Looking for the biaxial strain in the (001) plane that puts the volume per atom of Si (diamond) at 20.21 Å³ to within 0.02 Å³, using PBEsol calculations in Quantum ESPRESSO 7.5. The available settings are limited to -1, -0.5, 0, +0.5 and +1 %, and the answer must be sought among these.

The first run, at 0 %, gives 20.04 Å³. With the value too low and knowing that stretching a crystal usually gives it more volume, we step over to +0.5 %. That run gives 20.16 Å³.

Right direction, not far enough yet. Next is +1 %: 20.28 Å³. Between +0.5 % and +1 %, which sit next to each other among the available settings, the result passes through 20.21 Å³, but neither run lands within the tolerance. We keep +0.5 % as the closest, at 20.16 Å³. Drawing a straight line between the two gives about +0.71 % for the target.